**Choice of biaxial strain in the (001) plane for a target in-plane stress in Al3Ga3As5N (Pmm2)**

We look for the biaxial strain in the (001) plane at which Al3Ga3As5N (Pmm2) has an in-plane stress of −1.6 GPa, within 0.2 GPa. The runs use PBE in VASP 6.6.1. Only the following settings are available for calculation: -1.6, -0.8, +0.8 and +1.6 %.

At −1.6 %, the first run yields −2.0 GPa. The last result is too low, and more stretching needs more tensile stress. Accordingly, +0.8 % is tried next. It yields 0.9 GPa. The results at −1.6 % and +0.8 % bracket the target. A run at −0.8 %, which lies between them, gives −1.0 GPa. Result: no setting is within the tolerance. The target −1.6 GPa is bracketed by the neighbours −1.6 % and −0.8 %, but both miss it. Closest: −1.6 %, with −2.0 GPa. Linear estimate for the target: about −1.28 %.